# A search over crystals of space group Imma for a chosen value of quasiparticle mass enhancement

The question is which of 10 crystals of space group Imma reaches a quasiparticle mass enhancement of 1.292, within 0.080. We answer it by calculating one candidate after the other with PBEsol+DMFT in w2dynamics. We did not relax the structures with the same method: that step had already been done with r2SCAN. The calculations assume a paramagnet at 600 K.

We start from values of maximum lasting d-shell moment that were already calculated for every candidate:

<table>
<tr><th>candidate</th><th>max. lasting moment of a d shell (μB)</th></tr>
<tr><td>NiBiO3</td><td>0.64</td></tr>
<tr><td>ScFeCo</td><td>1.33</td></tr>
<tr><td>AlCoGe</td><td>0.12</td></tr>
<tr><td>TiMoN</td><td>0.11</td></tr>
<tr><td>YFeCo</td><td>1.73</td></tr>
<tr><td>VMoN</td><td>0.21</td></tr>
<tr><td>AlCuMo</td><td>0.10</td></tr>
<tr><td>WMoN</td><td>0.06</td></tr>
<tr><td>LaFeCo</td><td>1.96</td></tr>
<tr><td>TiAlCu</td><td>0.54</td></tr>
</table>

A useful guide comes from earlier results for crystals of space group Imma. Those with a larger maximum lasting d-shell moment mostly have a larger quasiparticle mass enhancement, so we pick candidates with this in mind.

First we calculate WMoN and find 1.087.

The value lies below the target. Moving to a larger maximum lasting d-shell moment, we calculate VMoN, whose maximum lasting d-shell moment is 0.21 μB, and get 1.262.

This crystal meets the requirement, which completes the search.